The biaxial strain in the (100) plane is varied for Ca3Zr3Sn2C2 (P-4m2). The aim is a volume per atom of 21.17 Å³, with a tolerance of 0.03 Å³. CP2K 2026.2 computes each run with PBE. The available settings are -1, -0.5, 0, +0.5 and +1 %. No others can be used.

A run at −0.5 % comes first. It returns 21.33 Å³. The value so far is too high. We know that stretching a crystal usually gives it more volume. The next setting is therefore −1 %. It gives 21.16 Å³. This is close enough. The search is complete after two runs.